Selecting among crystals that contain cadmium by shear modulus

We seek, among 10 crystals that contain cadmium, a crystal whose shear modulus equals 16.62 GPa to within 1.00 GPa, calculating the shear modulus of each candidate in turn with UPET 0.3.1 using PET-OMat-S. Earlier calculations provide the volume per atom for every candidate, as summarised below.

```json
[
  {"candidate": "Cd2Co2N (Cmmm)", "volume per atom (Å³)": 13.91},
  {"candidate": "MnCdS2 (C2/m)", "volume per atom (Å³)": 19.29},
  {"candidate": "Cd2Hg2SeS3 (Pmm2)", "volume per atom (Å³)": 27.49},
  {"candidate": "MgZnCd2Te4 (P222_1)", "volume per atom (Å³)": 34.07},
  {"candidate": "Ti3CdC (Pm-3m)", "volume per atom (Å³)": 15.28},
  {"candidate": "CrCdTeSe (R3m)", "volume per atom (Å³)": 29.71},
  {"candidate": "CdFe6Si (R-3m)", "volume per atom (Å³)": 12.27},
  {"candidate": "Al9CdCoMo (P-6m2)", "volume per atom (Å³)": 16.75},
  {"candidate": "CdCuGe2P4 (I-4)", "volume per atom (Å³)": 21.02},
  {"candidate": "Mg3Zn2Cd3Se8 (Pm)", "volume per atom (Å³)": 27.15}
]
```

The choice of candidates was guided by earlier results for crystals that contain cadmium, in which a larger volume per atom is mostly accompanied by a lower shear modulus.

The search starts with Mg3Zn2Cd3Se8, for which the calculation gives 17.95 GPa. As the result exceeds the target, the search turns to a crystal with a larger volume per atom, namely CrCdTeSe (29.71 Å³), and obtains 8.89 GPa. The linear estimate points to a volume per atom of about 27.53 Å³, and among the crystals still available Cd2Hg2SeS3, at 27.49 Å³, lies closest. It gives 16.44 GPa. The crystal thus satisfies the requirement, and the search concluded after three runs.